The density of states near the Fermi level across crystals of space group Fmmm: finding a match to a target

Using LDA in SIESTA 5.4.2, we calculate the density of states near the Fermi level of 10 crystals of space group Fmmm one at a time until one comes to 0.37 states/eV per atom, within 0.01 states/eV per atom.

We already have the volume per atom for each candidate from previous calculations:

```
candidate  volume per atom (Å³)
MgSnPb                     25.5
In3Sn2                     25.6
WMo2                       15.3
Ta2W                       16.4
CdSnPb                     26.0
W3Mo2                      15.3
HfTaSi                     16.3
AgSnPb                     23.7
TaW2                       15.9
W2Mo                       15.4
```

Earlier results for crystals of space group Fmmm show that those with a larger volume per atom mostly have a lower density of states near the Fermi level. This guides the choice of the next candidate.

We start with HfTaSi, whose density of states near the Fermi level comes out as 0.52 states/eV per atom. That is too high, so next we take a crystal with a larger volume per atom: AgSnPb, whose volume per atom is 23.7 Å³. It gives 0.37 states/eV per atom. Since the result lies within the tolerance, this is the crystal sought and no further candidates need checking.